The biaxial strain in the (001) plane is sought at which B3AsN2 (I-4m2) has a band gap of 0.67 eV, with a tolerance of 0.03 eV. Calculations with PBEsol in VASP 6.6.1 decide the question. The set of permitted settings is restricted to -1.6, -0.8, 0, +0.8 and +1.6 %.

A first calculation at 0 % returns 0.59 eV.
This is too low. A single run does not show the direction of change, so a second run is made at +0.8 %, giving 0.68 eV.
With this result the target of 0.67 eV is reached within the tolerance, and the search stops.
Linear interpolation between the runs places the exact value of 0.67 eV at about +0.711 %.